At what strain along [001] under uniaxial stress is the mean nearest-neighbour distance of WMo5 (P4/mmm) equal to 2.7262 Å, within 0.0004 Å? We answer with MACE-MPA-0 runs in MACE. The search is restricted to -2.4, -1.6, -0.8 and 0 %, since no other settings can be run.

At 0 %, the first run gives 2.7325 Å. So far the result is too high, and stretching a crystal usually moves its atoms apart. This points to -1.6 %, which gives 2.7264 Å. This lies within the tolerance, so the search ends after two runs.